# Step by step: setting the lattice parameter c of GaBN2 (P-6m2) with the pressure

Our goal is a lattice parameter c of 6.44 Å for GaBN2 (P-6m2), within 0.03 Å, and the setting we can change is the pressure. We find it by running rev-vdW-DF2 calculations in VASP. It helps to know from the start that runs are possible only at 0, 1, 2, 3 and 4 GPa and at no setting in between.

As a starting point we choose 1 GPa, and the calculation gives 6.60 Å. At this point the result is too high. Here a basic fact helps us: pressure usually shortens the lattice parameters. Following it, we choose 2 GPa for the next run and obtain 6.43 Å. This is within the tolerance, so we stop. In total the search needed two runs.